The aim is to find the biaxial strain in the (11-20) plane that brings the minimum direct gap of Al2GaN3 (P3m1) to 2.83 eV, within 0.02 eV. This is done by a sequence of calculations with PBE in Quantum ESPRESSO. Relaxation of the crystal structures had been carried out with PBEsol before the present calculations were made. The settings open to calculation are restricted to -1, 0, +1 and +2 %.

At 0 %, the first run yields 3.00 eV.

Because the value is too high and the direction of the required change is not yet known, a second calculation is performed at +2 %. The result is 2.62 eV.

A straight line drawn through the last two points meets the target at about +0.9 %. The next run is carried out at the nearest available setting, +1 %, with the result 2.82 eV.

The tolerance is thereby met, and no further runs are needed.

All runs described in the preceding paragraphs are collected in the following table, in the order in which they were performed.

| strain (%) | minimum direct gap (eV) |
|---|---|
| 0 | 3.00 |
| 2 | 2.62 |
| 1 | 2.82 |